We sought the biaxial strain in the (001) plane at which the strain normal to the plane of Ga3InSbN3 (Cm) reaches -2.729 %, within 0.300 %, using r2SCAN calculations in VASP 6.6.1. Runs are available at -2.4, -1.2, +1.2 and +2.4 % and at no other settings.

The first run, at -1.2 %, gives 1.320 %. The current value is too high. As a crystal that is stretched in a plane usually gets thinner across it, the appropriate next setting is +1.2 %, and this yields -1.280 %. A straight line through the last two runs reaches the target at about +2.5 %. The nearest available setting is +2.4 %, which gives -2.625 %. This lies within the tolerance, and the search ends here.